At which strain along [001] under uniaxial stress does the uniaxial stress of Li2TaNbO6 (C2) come to 0.5 GPa, within 0.1 GPa? Calculations with PBEsol in VASP give the answer. Keep in mind that runs exist for -1, -0.5, +0.5 and +1 % only.

Starting at +1 %, we obtain 1.0 GPa. At this point the result is too high. It is known that more stretching needs more tensile stress. The search therefore continues with -0.5 %, and the value becomes -0.5 GPa.

Drawing a straight line through the last two results, we expect the target at about +0.50 %. The run at +0.5 %, the nearest setting we can use, gives 0.5 GPa. That is close enough to the target of 0.5 GPa, and the search ends after three runs.